**Screening crystals of space group Pnnm for a target Debye temperature**

This search looks for a crystal with a Debye temperature of 460.1 K, within 10.0 K, among 12 crystals of space group Pnnm. Each candidate is calculated separately with PBE as implemented in CP2K.

The candidates and their volume per atom, known from earlier calculations, are as follows.

| candidate | volume per atom (Å³) |
|---|---|
| OsSe2 | 19.003 |
| OsP2 | 14.922 |
| RuSb2 | 22.317 |
| FeS2 | 13.734 |
| RuP2 | 14.809 |
| FeAs2 | 15.475 |
| PtAs2 | 19.335 |
| FeSe2 | 16.927 |
| OsAs2 | 17.521 |
| RuAs2 | 17.323 |
| RuSe2 | 18.928 |
| FeP2 | 12.791 |

Earlier results show that for crystals of space group Pnnm the Debye temperature is mostly lower when the volume per atom is larger. The choice of candidates follows this trend. For the first candidate, RuSe2, the Debye temperature comes out as 406.0 K. As the result lies below the target, OsAs2 is chosen next for its smaller volume per atom of 17.521 Å³. It yields 421.5 K. From the last two results, a linear estimate locates the target at a volume per atom of about 14.017 Å³. FeS2, at 13.734 Å³, is the closest candidate left and gives 696.9 K. The last two results, taken on a straight line, reach the target at a volume per atom of approximately 16.990 Å³. The candidate closest to this value is FeSe2 (16.927 Å³), for which the result is 460.9 K. With this result the target of 460.1 K is met within the tolerance, and the search among the crystals ends here.